## TiVO4 (Cmmm): adjusting strain along [001] under uniaxial stress to obtain a required density of states near the Fermi level

The aim is to find the strain along [001] under uniaxial stress at which TiVO4 (Cmmm) attains a density of states near the Fermi level of 0.556 states/eV per atom (tolerance 0.007 states/eV per atom). Calculations with PBE in VASP are used to answer this. The runs were restricted to 0, +1.5, +3 and +4.5 %, and no other settings can be evaluated.

A first calculation is made at 0 %, with the result 0.488 states/eV per atom. An extreme setting was used for the first run, and the resulting value fell short of the target. The remaining settings all lie on one side of it. Of these, +1.5 % came next and gave 0.557 states/eV per atom. The target is thereby reached within the tolerance, which ends the search after a total of two runs. Interpolation between the calculated points gives about +1.48 % for a value of exactly 0.556 states/eV per atom.